Which of 10 crystals of space group P3m1 has a maximum zone-centre phonon frequency without LO shift of 225.0 cm⁻¹, within 30.0 cm⁻¹? We calculate the maximum zone-centre phonon frequency without LO shift for one candidate at a time with PBEsol in VASP.

The following table gives the bulk modulus of the candidates, taken from earlier calculations.

\begin{tabular}{lr}
\hline
candidate & bulk modulus (GPa) \\
\hline
Al2GaAsN2 & 122.95 \\
ZrHfAsC & 169.75 \\
Pt2Te2SeS & 72.72 \\
GaIn5SbP5 & 62.05 \\
In6As5P & 57.06 \\
Si3SnC4 & 192.49 \\
BaTiTe3 & 42.20 \\
Ga2BiAs & 51.28 \\
Ga3P2N & 98.86 \\
Al2GaBN4 & 218.33 \\
\hline
\end{tabular}

Earlier results for crystals of space group P3m1 suggest a rule. Those with a higher bulk modulus mostly show a higher maximum zone-centre phonon frequency without LO shift, and this steers the choice.

The search begins with Pt2Te2SeS, which gives 263.9 cm⁻¹. Since the value is above the target, the next choice is GaIn5SbP5, whose bulk modulus is lower at 62.05 GPa. The result is 340.9 cm⁻¹. GaIn5SbP5 went the wrong way relative to the target. The bulk modulus does not tell the whole story, so the search continues. Since the value is above the target, the next choice is BaTiTe3, whose bulk modulus is lower at 42.20 GPa. The result is 229.8 cm⁻¹. The search ends with this crystal, which meets the target after three runs.